Task: find which of 8 crystals of space group P6_3mc had a longitudinal speed of sound of 3.270 km/s, within 0.070 km/s. The longitudinal speed of sound was calculated with LDA in CP2K 2026.2, one candidate at a time. The table gives the known mean atomic mass of every candidate.

```
candidate  mean atomic mass (u)
HgZnTe2                     130
CaHgSO                       72
ZnHgS2                       83
CaGe2                        62
ZnHgSe2                     106
SnC                          65
RbSnAs                       93
CsSnAs                      109
```

Previous results for crystals of space group P6_3mc had shown that the longitudinal speed of sound was mostly lower where the mean atomic mass was higher. This was used to pick candidates.

Run 1 was on CaGe2. The longitudinal speed of sound came to 4.868 km/s.

Above target, so the search went to RbSnAs, whose mean atomic mass of 93 u is higher. Result: 3.381 km/s.

The last result was above the target. Next was ZnHgSe2, chosen for its higher mean atomic mass of 106 u, and it gave 3.548 km/s.

For ZnHgSe2, the result moved away from the target, against the expected trend. The mean atomic mass alone did not settle it. The search was continued. Since the value was too high, the next candidate needed a higher mean atomic mass. CsSnAs, at 109 u, was run and gave 3.203 km/s.

The value fell within the tolerance, so the search ended with this crystal.